One candidate at a time, the mean nearest-neighbour distance is calculated with EAM in LAMMPS until one of 13 crystals of space group Pmm2 that contain copper gives 2.5089 Å within 0.0080 Å.

The table gives the known mean atomic mass of each candidate.

| candidate | mean atomic mass (u) |
|---|---|
| Cu2AgPt | 107.5 |
| TiCu6W | 76.6 |
| Co4Ni5Cu3 | 60.0 |
| CoNi2Cu | 60.0 |
| Cu2AgAu | 108.0 |
| Co2NiCu | 60.0 |
| FeNiCuPd | 71.1 |
| ZrCu6Mo | 71.1 |
| CoCu3 | 62.4 |
| Fe2CoCu3Pt2 | 93.9 |
| Cu4Ag3Pt | 96.6 |
| TiNiCu6 | 61.0 |
| CuPtMo2 | 112.6 |

Earlier results for crystals of space group Pmm2 that contain copper show that a higher mean atomic mass mostly goes with a larger mean nearest-neighbour distance. This guides the choice of the next candidate.

First candidate: CuPtMo2, with a mean nearest-neighbour distance of 2.7306 Å.

The result is too high. The next candidate is Co4Ni5Cu3, with a lower mean atomic mass of 60.0 u. It gives 2.5071 Å.

This crystal is the one sought. Search complete.